Setting the biaxial strain in the (001) plane to reach a target density in Ba2LaNbO6 (C2/m)

This section finds the biaxial strain in the (001) plane that gives Ba2LaNbO6 (C2/m) a density of 6.25 g/cm³, within 0.01 g/cm³. All runs used r2SCAN as implemented in the unnamed code. Only -3.6, -2.4, -1.2 and 0 % are available as settings for the runs.

The run at −3.6 % gives 6.41 g/cm³. It is known that stretching a crystal usually lowers its density. The result so far was too high, so the next setting was −1.2 %. This gave 6.25 g/cm³. The search stops here, since the result matches 6.25 g/cm³ within the tolerance.